# Matching a target mean nearest-neighbour distance in ZnCd3S4 (P3m1) by varying the biaxial strain in the (0001) plane

The task is set for ZnCd3S4 (P3m1). At which biaxial strain in the (0001) plane does its mean nearest-neighbour distance come to 2.4619 Å, within 0.0030 Å? Calculations with Stillinger-Weber in LAMMPS are used to answer this. Runs are possible only at -2.4, -1.2, 0, +1.2 and +2.4 %.

The search is started at 0 %. The result is 2.4487 Å. +1.2 % is chosen next. The reason is that the current value is too low and stretching a crystal usually moves its atoms apart. The run at +1.2 % gives 2.4636 Å. With this, the tolerance is met after two runs. No further runs are made. The exact target, 2.4619 Å, is expected at about +1.06 % by interpolation between the runs.